The aim was to find, among 9 crystals that contain oxygen, a crystal with a maximum instantaneous d-shell moment of 1.15 μB within 0.05 μB. Calculations used PBEsol+DMFT in w2dynamics, one candidate after another. The crystal structures had been relaxed beforehand with r2SCAN. The calculations assume a paramagnet at 600 K. We list below the maximum lasting d-shell moment of each candidate. The values come from earlier calculations.

| candidate | structure | max. lasting moment of a d shell (μB) |
|---|---|---|
| SrLaTi2O6 | I-42m | 0.19 |
| Ba2LiRuO6 | Fm-3m | 0.43 |
| Ir3RuO8 | Immm | 0.30 |
| Ca3HfCrO7 | I4mm | 1.97 |
| Mn2AlAgO4 | I-42m | 4.82 |
| ZnCuSi2O6 | R3 | 0.93 |
| CdTiO3 | R3c | 0.06 |
| AlCuO2 | P6_3/mmc | 0.00 |
| BaPdO3 | P6_3/mmc | 0.00 |

The choice of candidates followed a trend from earlier results for crystals that contain oxygen. In these, the maximum lasting d-shell moment and the maximum instantaneous d-shell moment mostly rise together. The first candidate is Ba2LiRuO6. Its maximum instantaneous d-shell moment is 1.74 μB. The value is too high. The next candidate, BaPdO3, has a smaller maximum lasting d-shell moment of 0.00 μB and gives 1.11 μB. The result is within the tolerance, so the search ends with this crystal after two runs.